### Finding the pressure that gives ZnSnAs2 (I-42d) a chosen density

For ZnSnAs2 (I-42d), we search for the pressure that brings the density to 5.881 g/cm³, allowing a deviation of 0.040 g/cm³. All runs use PBEsol in GPAW. Only the following settings are available for runs: 0, 1.5, 3 and 6 GPa.

A first calculation at 1.5 GPa yields 5.672 g/cm³. Here pressure raises the density. With the value so far too low, that places the next run at 6 GPa, and the result there is 6.010 g/cm³. A straight line through the last two runs reaches the target at about 4.3 GPa. The nearest available setting is 3 GPa, which gives 5.793 g/cm³. Between 3 GPa and 6 GPa, which are adjacent settings, the result crosses the target of 5.881 g/cm³. Neither of them is within the tolerance, however. Of the two, 3 GPa comes closest with 5.793 g/cm³. Drawing a straight line between the two results, we would expect the target at about 4.2 GPa.